### Finding the right strain along [110] under uniaxial stress for a chosen volume per atom in InP (zinc blende)

At which strain along [110] under uniaxial stress does the volume per atom of InP (zinc blende) reach 25.47 Å³, within 0.01 Å³? Calculations with SevenNet-0+D3(BJ) in SevenNet can answer this. Runs were possible at a fixed set of settings only. These were -1.5, -1, -0.5 and 0 %.

At 0 %, the calculation gives 25.53 Å³. It is known that stretching a crystal usually gives it more volume. With the value too high, the search turns to -0.5 %. The result there is 25.48 Å³. That is within the tolerance, and the search ends.